### Crystals that contain tellurium: which one has the wanted effective hole mass

We look for an effective hole mass of 0.18 mₑ, within 0.01 mₑ, among 11 crystals that contain tellurium. One crystal is calculated at a time. The method is r2SCAN, and the program is the unnamed code.

The table below lists the minimum direct gap of each candidate. These values come from earlier calculations.

\begin{tabular}{lr}
\hline
candidate & minimum direct gap (eV) \\
\hline
MgSnPb2Te4 (P2/m) & 0.606 \\
Zn5Cd2Te7 (R3m) & 1.353 \\
Te6Br2O11 (Cmcm) & 3.031 \\
CaTe (rock salt) & 3.062 \\
Mg3TeS2 (P3m1) & 1.938 \\
Zn2CdTe3 (P3m1) & 1.342 \\
AlGaCu2Te4 (I-4) & 1.059 \\
Zn3Te2Se (P3m1) & 1.097 \\
NaLiTe (P4/nmm) & 3.029 \\
Pb6TeSe5 (P3m1) & 1.160 \\
Mg2Zn3TeSe4 (R3m) & 1.126 \\
\hline
\end{tabular}

Among crystals that contain tellurium, a larger minimum direct gap usually goes with a larger effective hole mass. The search uses this to pick the next candidate.

Candidate one is NaLiTe. Its calculated effective hole mass is 0.53 mₑ. The last result is too high. A smaller minimum direct gap should help, so Mg3TeS2 (1.938 eV) is calculated. It gives 0.49 mₑ. The result is above the target. The next candidate should have a smaller minimum direct gap. That is AlGaCu2Te4, at 1.059 eV, which gives 0.25 mₑ. A linear estimate from the last two results points to a minimum direct gap near 0.803 eV. The closest remaining candidate is MgSnPb2Te4 (0.606 eV). Its result is 0.07 mₑ. Result: none found. The minimum direct gap sought lies between 0.606 eV and 1.059 eV, judging by the search rule and the data gathered. Every candidate inside that window has already been tried. The best result belongs to AlGaCu2Te4, at 0.25 mₑ.